For WC (WC type), the biaxial strain in the (0001) plane is to be found at which the density equals 15.6 g/cm³ within 0.1 g/cm³. Runs are made with PBEsol in the unnamed code. No settings other than 0, +1, +2 and +3 % are available for runs.

The search is begun at 0 %, where 15.8 g/cm³ is found. A value that is too high has been obtained up to this point. Given that stretching a crystal usually lowers its density, the next run is made at +2 %. The result is 15.3 g/cm³. A straight line through the last two runs reaches the target at about +0.8 %. The nearest available setting, +1 %, gives 15.6 g/cm³. The target of 15.6 g/cm³ is thus reached within the tolerance, and the search ends here.